For Si2Ge3Sn5 (Cm), the biaxial strain in the (001) plane is varied until the calculated volume per atom equals 29.273 Å³ within 0.030 Å³. All runs use PBE in VASP. Calculations are available only at the settings -0.5, 0, +0.5 and +1 %.

A first calculation at 0 % gives a value of 29.073 Å³. At this stage the value was too low. It is known that stretching a crystal usually gives it more volume. The search therefore turned to +0.5 %, and the result was 29.259 Å³. That result is within the tolerance, and the search is complete after two runs.